## Crystals of four elements screened by elastic constant C11

The aim was to find which of 13 crystals of four elements had an elastic constant C11 of 302.6 GPa, within 20.0 GPa. The elastic constant C11 was calculated for one candidate at a time with PBEsol in the unnamed code.

For each candidate, the volume per atom from earlier calculations is given here.

```
candidate	structure	volume per atom (Å³)
CuGeAsTe	R3m	24.19
TaMoAsC	P3m1	13.33
Ti4HgPbC2	P-6m2	14.77
TaNbCN	P-6m2	10.96
CaCoNiGe2	I-4m2	15.87
ZrCrCN	P4/mmm	10.59
PtPbTeSe	P4/mmm	23.94
ScGa2InO6	P-3m1	11.25
BaCaHf2O6	P4/mmm	13.94
Ba2AlOsS6	Fm-3m	20.92
TaAlCoIr	P4mm	13.52
LiAl3As2Se2	P-4m2	22.82
Al3NiCuRu	P4mm	12.65
```

Candidates were chosen using a trend seen in earlier results for crystals of four elements, where a larger volume per atom mostly came with a lower elastic constant C11. The first candidate was TaNbCN, with an elastic constant C11 of 575.3 GPa. To bring the value down, a larger volume per atom was needed. Ba2AlOsS6, with a volume per atom of 20.92 Å³, came next and gave 135.3 GPa. The straight line through the two latest results met the target at a volume per atom of about 17.13 Å³, and CaCoNiGe2, at 15.87 Å³, was the nearest candidate left. It gave 169.2 GPa. Being too low, this pointed to a crystal with a smaller volume per atom. The choice was ScGa2InO6, with 11.25 Å³, and it gave 290.7 GPa. The search ended here, since this crystal was the one being looked for.